The biaxial strain in the (0001) plane at which the in-plane stress of Ge (P6_3/mmc) reaches −1.35 GPa, within 0.30 GPa, is sought here by calculations with PET-OMAD-S in UPET. The settings considered here are restricted to -2, -1, +1 and +2 %.

A first calculation at +2 % gives 2.59 GPa. It is known that more stretching needs more tensile stress. With the current value too high, the calculation was therefore repeated at +1 %, which yielded 1.33 GPa. A straight line through the last two runs reaches the target at about −1.1 %. The nearest available setting, −1 %, gives −1.55 GPa. With this value, the target of −1.35 GPa is met within the tolerance, so the search was ended after three runs.

All runs described above are listed in the table below in the order in which they were performed.

| strain (%) | in-plane stress (GPa) |
|---|---|
| 2 | 2.59 |
| 1 | 1.33 |
| −1 | −1.55 |